This entry searches 14 crystals of three elements for one whose lattice thermal conductivity at 300 K is 40.9 W/(m K) to within 2.0 W/(m K). Candidates are calculated one after another with PBEsol, using the unnamed plane-wave code.

Earlier calculations give the Debye temperature of each candidate, as listed in the table below.

```
candidate  structure  elastic Debye temperature (K)
NbAlO4          C2/m                            621
Ga3In2P5         R3m                            361
Ga2In5Sb7        R3m                            205
CaWO4         I4_1/a                            325
Ga3In2N5         R3m                            476
CuSi2P3         Imm2                            523
In6Sb5P         Pmm2                            204
Zn3TeS2         P3m1                            293
Si3Ge3N8        R-3m                            980
Ga3In5Sb8      I-4m2                            206
Pb3SeS2        P-3m1                            222
AlInO3           R32                            588
AgGaS2         I-42d                            260
GaIn3Sb4        Pmm2                            203
```

Among crystals of three elements, a higher Debye temperature has generally gone together with a higher lattice thermal conductivity at 300 K in earlier results, which helps to decide which candidate to try.

The calculation for Ga3In2N5, the first candidate, yields a lattice thermal conductivity at 300 K of 53.2 W/(m K). Since the result lies above the target, the next candidate should have a lower Debye temperature. The crystal CaWO4, with 325 K, gives 2.3 W/(m K). Following a straight line through the last two results, the target should lie at a Debye temperature of about 440 K. The nearest candidate still available is Ga3In2P5, with 361 K, and it gives 27.7 W/(m K). The search ends here without a match. Taken together, the results so far and the rule that guided the search place the Debye temperature of the wanted crystal between 361 K and 476 K, yet none of the untried candidates falls in that range. The closest value found was that of Ga3In2N5, at 53.2 W/(m K).